The aim is a minimum direct gap of 0.997 eV, within 0.070 eV, among 11 crystals of three elements. Each candidate gets its own r2SCAN calculation in the unnamed code. The geometries used here come from an earlier relaxation with PBEsol. Already available for every candidate is the mean atomic mass, listed here.

| candidate | structure | mean atomic mass (u) |
|---|---|---|
| TaSbO4 | Cmmm | 61.12 |
| BaMn2Sb2 | I4/mmm | 98.15 |
| HfGeO4 | C2/m | 52.52 |
| Al5In3Sb8 | Cm | 90.84 |
| SrAgAs | P4_2/mmc | 90.14 |
| MgZn2O3 | Imm2 | 33.84 |
| Sr2TiO4 | I4/mmm | 41.01 |
| Si4GeSn | P-1 | 50.61 |
| CsAg3S2 | C2/m | 86.77 |
| MgZnO2 | P-4m2 | 30.42 |
| AlGa4P5 | R3m | 46.07 |

Earlier results for crystals of three elements show that those with a higher mean atomic mass mostly have a smaller minimum direct gap. This guides the choice among the candidates.

For BaMn2Sb2, the first candidate, the calculated minimum direct gap is 0.516 eV.

The result lies below the target, so the search moves to a lower mean atomic mass. SrAgAs, at 90.14 u, gives 0.950 eV.

That matches the target within tolerance, and the search ends with this crystal.